The aim is a crystal with a minimum direct gap of 1.364 eV, within 0.100 eV, chosen from 11 crystals of four elements. Candidates are calculated one by one with PBEsol in GPAW. Before these calculations, the structures had been relaxed with another method, namely PBE. The following table gives the mean atomic mass of the candidates, which is known beforehand.

```
candidate   structure  mean atomic mass (u)
Cs3BiSbBr9       P3m1                 103.5
Mg3CdTe3S        Pmm2                  75.0
Cs2NaYF6        Fm-3m                  49.2
MgCdSeS          Pmm2                  61.9
Sr2TiSnO6       Fm-3m                  43.8
Li4Y3GaSe8        R3m                  62.2
ZnPb2Te2S        P3m1                 127.8
Al3Ga2InN6         Cm                  34.9
Cs2TlBiBr6      Fm-3m                 115.9
LaYAl2O6        P-3m1                  37.8
LuScAl2O6       P-3m1                  37.0
```

Earlier results for crystals of four elements show that those with a higher mean atomic mass mostly have a smaller minimum direct gap. I use this to guide my choice.

The first candidate is LuScAl2O6. It gives 3.986 eV. Too high, then. I move to Mg3CdTe3S, whose mean atomic mass is higher at 75.0 u, and get 1.311 eV. The result lies within the tolerance of the target, which makes this the crystal I wanted.